We look for the crystal among 16 crystals of space group Cc whose transverse speed of sound is 2.947 km/s, within 0.100 km/s, and calculate the transverse speed of sound of one candidate at a time with PET-MAD-S 1.6 in UPET 0.3.1. For each candidate, earlier calculations already provide the mean nearest-neighbour distance. The following table summarises these values.

```
candidate	mean nearest-neighbour distance (Å)
Si5GeP8	2.241
LiPSe2	2.374
InAuS3	2.403
Cu2HgSiTe3Se	2.496
AlAuS3	2.352
TiWO5	1.799
AlGaS3	2.234
HfSi3Ge2N8	1.768
ZrTi3Si4	2.488
GaInTeS2	2.400
PdPtSi2	2.432
GaCuTeS	2.369
BiSbTe3	2.897
Ga2TeSeS	2.390
NaHgAsS3	2.386
Si3Ge3N8	1.764
```

Earlier results for crystals of space group Cc show that those with a larger mean nearest-neighbour distance mostly have a lower transverse speed of sound, and this guides the choice of the next candidate. We begin with LiPSe2 and obtain 2.026 km/s. Since the value is too low, the search moves to AlGaS3, whose mean nearest-neighbour distance is smaller at 2.234 Å. Its result is 2.942 km/s. This crystal fits the target of 2.947 km/s, and the search concludes after two runs in total.